Looking for the biaxial strain in the (11-20) plane that gives MgPbSeS (R3m) the wanted volume per atom

Goal for MgPbSeS (R3m): find the biaxial strain in the (11-20) plane at which its volume per atom reaches 22.227 Å³, within 0.030 Å³. We calculate this with PET-OMAD-S in UPET. The available settings are limited to -2.4, -1.6, -0.8 and 0 %, and the answer must be sought among these.

We started at 0 % and got 22.844 Å³. With the value too high and knowing that stretching a crystal usually gives it more volume, we step over to -0.8 %. That run gives 22.637 Å³. Going by a linear estimate, about -2.38 %. The nearest setting is -2.4 %, giving 22.245 Å³. That is within the tolerance, so the search stops here after three runs.